# Search over biaxial strain in the (100) plane for a wanted volume per atom of Al2GaIn3N6 (Cm)

For Al2GaIn3N6 (Cm), the biaxial strain in the (100) plane was sought at which the volume per atom equalled 13.48 Å³ to within 0.02 Å³. The runs used MACE-MPA-0 in MACE 0.3.16. The workflow allowed runs at -1, 0, +1 and +2 % and at no other settings.

The first run, at 0 %, gave 13.33 Å³. At this point the result was too low. It is known that stretching a crystal usually gives it more volume. The search therefore moved to +2 %, which gave 13.66 Å³. A straight line through the last two runs reached the target at about +0.9 %. The nearest setting available was +1 %, which gave 13.49 Å³. This value was accepted as within the tolerance, which ended the search.